Among 13 crystals that contain arsenic, we seek a maximum zone-centre phonon frequency without LO shift of 294.6 cm⁻¹, within 20.0 cm⁻¹. Each trial is one PBE calculation in VASP. Start from mean nearest-neighbour distance, known for each candidate from earlier calculations.

```
candidate    structure  mean nearest-neighbour distance (Å)
Al3GaAs2P2          Pm                                2.405
Al3AsP2           Pmm2                                2.401
NbSiAs          P4/nmm                                2.619
GaB2As3           Imm2                                2.153
BaNbAsO6          P312                                1.986
Ga4As3P           Pmm2                                2.439
AlIn2Sb2As        P3m1                                2.673
AlAsO4             I-4                                1.715
Al3In2Sb4As        R3m                                2.695
In2AsP             R3m                                2.607
Cu2AsF           P-4m2                                2.233
Al4Sb2AsP          R3m                                2.516
MoSiAs          P4/nmm                                2.571
```

Guide: in earlier results for crystals that contain arsenic, the maximum zone-centre phonon frequency without LO shift is mostly lower where the mean nearest-neighbour distance is larger. The search begins with NbSiAs, giving 405.4 cm⁻¹. The result is above the target, so we move to a larger mean nearest-neighbour distance and take Al3In2Sb4As, at 2.695 Å. Result: 310.7 cm⁻¹. The search ends here: this crystal is the one sought, after two runs.